The volume per atom of Hf3Nb3Al2C4 (P3m1) depends on the pressure. We look for the setting that gives 13.85 Å³, within 0.03 Å³. Each run uses r2SCAN in VASP. Only a fixed set of settings is available: 0, 2, 4, 6 and 8 GPa.

We start at 0 GPa. The result is 14.28 Å³. Here pressure lowers the volume per atom. Our result is too high, so 2 GPa is the sensible next step. It yields 14.13 Å³. We draw a straight line through the last two results. It hits the target near 5.7 GPa. We run at 6 GPa, the closest setting, and get 13.86 Å³. This is close enough. We end the search here.